**Target effective electron mass across crystals that contain yttrium**

Which of 12 crystals that contain yttrium has an effective electron mass of 0.22 mₑ, within 0.02 mₑ? The effective electron mass is calculated with LDA in Quantum ESPRESSO, one candidate at a time. The geometries used here were relaxed with PBEsol in an earlier step. From earlier calculations, the candidates have the following band gaps:

| candidate | structure | band gap (eV) |
|---|---|---|
| YScIn2N4 | R-3m | 0.973 |
| YAl4InN6 | Cm | 2.166 |
| YSc2Al3N6 | C2/m | 0.857 |
| YAlGaN3 | P3m1 | 1.742 |
| Cs2KYCl6 | Fm-3m | 4.872 |
| YGaN2 | P-4m2 | 0.389 |
| YAlIn2N4 | P3m1 | 0.846 |
| YNbO4 | P2/c | 3.367 |
| YScGaN3 | Imm2 | 0.849 |
| YAlN2 | R-3m | 0.584 |
| Cs2YAgCl6 | Fm-3m | 3.538 |
| LaYAl2O6 | I-42m | 3.605 |

In earlier results for crystals that contain yttrium, those with a larger band gap mostly have a larger effective electron mass. The choice of candidate follows this trend.

First calculated is Cs2YAgCl6: 0.36 mₑ. This is too high, so the next candidate has a smaller band gap: YAl4InN6, at 2.166 eV. It gives 0.27 mₑ. By a linear estimate from the last two results, the target lies near a band gap of 1.404 eV. The closest candidate left is YAlGaN3 (1.742 eV), which yields 0.20 mₑ. YAlGaN3 meets the target with 0.20 mₑ, after three runs.